The question was at which share of Ag replaced by K the volume per atom of AgCl (rock salt) reached 27.07 Å³, within 0.50 Å³. It was answered with PET-OMAD-S calculations in UPET. Runs were available for 0, 25, 50, 75 and 100 %, and only for these.

The first run, at 100 %, gave 30.40 Å³. The value from the first run was too high. That run had used an extreme setting, so all remaining settings lay on one side of it, and 50 % came next, giving 24.55 Å³.

Taking a straight line through the previous two runs, the target lay at about 72 %. 75 % was the nearest setting available and gave 27.21 Å³. With this the target of 27.07 Å³ was met within the tolerance, and the search stopped.